# A worked example: biaxial strain in the (11-20) plane and the volume per atom of MnMoN2 (P-6m2)

For MnMoN2 (P-6m2), we look for the biaxial strain in the (11-20) plane that gives a volume per atom of 8.91 Å³ (within 0.02 Å³). Calculations with PBEsol in the unnamed code will tell us. Our choice is limited to -1, 0, +1 and +2 %. Any other setting is outside what we can compute.

First try: 0 %. This gives 9.02 Å³. Physics tells us that stretching a crystal usually gives it more volume. The value is too high, so we step to −1 %. The result is 8.90 Å³. That meets the tolerance. No further runs are needed. For the exact target of 8.91 Å³, interpolation between the runs gives about −0.92 %.